## How to pick, from bismuth-doped crystals that contain sulfur, a crystal with a given maximum gap near the Fermi level

This search asks which of 12 bismuth-doped crystals that contain sulfur reaches a maximum gap near the Fermi level of 2.09 eV, with a tolerance of 0.05 eV. The calculations use rVV10 in the unnamed code and treat the candidates one by one.

For each candidate we also know the distance to the site's neighbours from previous calculations. These values are collected in the following table.

```
candidate	crystal structure	defect	mean distance to neighbours (Å)
Ge4SnTe4S	R3m	Bi-doped, cell of 30 atoms	2.88
As2S3	P2_1/c	Bi-doped, cell of 40 atoms	2.64
Ge4TeSeS2	Pm	Bi-doped, cell of 32 atoms	2.86
GaS	P6_3/mmc	Bi-doped, cell of 32 atoms	2.78
PdGeS3	C2/m	Bi-doped, cell of 30 atoms	2.66
GeSb2Te3S	R3m	Bi-doped, cell of 28 atoms	3.04
Ga3Se2S	P3m1	Bi-doped, cell of 36 atoms	2.71
SiS2	P2_1/c	Bi-doped, cell of 36 atoms	2.64
GeS	Pnma	Bi-doped, cell of 32 atoms	2.76
WMo3S8	P-6m2	Bi-doped, cell of 36 atoms	2.95
W3MoS8	P-6m2	Bi-doped, cell of 36 atoms	2.94
WMoSe2S2	P3m1	Bi-doped, cell of 36 atoms	2.92
```

We can let earlier results guide the search. Among bismuth-doped crystals that contain sulfur, those with a larger distance to the site's neighbours have mostly shown a smaller maximum gap near the Fermi level.

The first candidate is Bi-doped Ge4TeSeS2, and the calculation gives a maximum gap near the Fermi level of 0.25 eV.

To bring the value up toward the target, we pick a crystal with a smaller distance to the site's neighbours, namely Bi-doped SiS2 with 2.64 Å. It yields 2.12 eV.

Since this result falls within the tolerance, we have found the crystal that matches 2.09 eV, after two runs.